## Finding the strain along [100] under uniaxial stress that gives Sc4N3F3 (C2) a target minimum direct gap

We determine the strain along [100] under uniaxial stress at which Sc4N3F3 (C2) has a minimum direct gap of 2.048 eV. The tolerance is 0.010 eV. Calculations use PBEsol as implemented in VASP. Calculations are available only at -2, -1, 0, +1 and +2 %.

At −1 %, the first calculation yields 2.195 eV. This is above the target. We probe a second setting, −2 %, to find the trend. The result is 2.277 eV. The last two runs define a straight line. This line meets the target at about +0.8 %. We use +1 %, the nearest available setting, and obtain 2.053 eV. This agrees with the target within the tolerance, and the search ends.